We sought the biaxial strain in the (111) plane at which the maximum zone-centre phonon frequency without LO shift of BaSnO3 (cubic perovskite) reaches 622.62 cm⁻¹, within 5.00 cm⁻¹, using PET-MAD-S 1.6 calculations in UPET. Runs are available at -3, -2, -1 and 0 % and at no other settings.

Starting at 0 %, we obtain 607.77 cm⁻¹. An undershoot at the very first run, which used the outermost setting, leaves a single direction open. Moving one step in that direction, to -2 %, gives 659.90 cm⁻¹. From the last two runs, a linear estimate puts the target at approximately -0.6 %. At -1 %, the closest available setting, the value is 634.63 cm⁻¹. The search ends without a setting inside the tolerance. The results for -1 % and 0 %, which are neighbours in the list of available settings, bracket the target of 622.62 cm⁻¹. The nearer result is that for -1 %, namely 634.63 cm⁻¹, and a straight line between the two would meet the target at about -0.6 %.